# Adjusting the biaxial strain in the (001) plane to reach a wanted mean nearest-neighbour distance in LiAgSe (P2_1)

The mean nearest-neighbour distance of LiAgSe (P2_1) depends on the biaxial strain in the (001) plane. We look for the biaxial strain in the (001) plane at which it equals 2.6387 Å, within 0.0005 Å. All runs use PBEsol in VASP 6.6.1. Only the settings 0, +0.5, +1 and +1.5 % are available for the calculations.

Start with a run at 0 %. This gives 2.6310 Å. Physics helps here: stretching a crystal usually moves its atoms apart. The current value is too low. So we move to +0.5 %. Its result is 2.6360 Å. A linear estimate from the last two runs gives about +0.77 %. The nearest setting we can use is +1 %. There the value is 2.6386 Å. The result agrees with the target 2.6387 Å within the tolerance. We stop after three runs.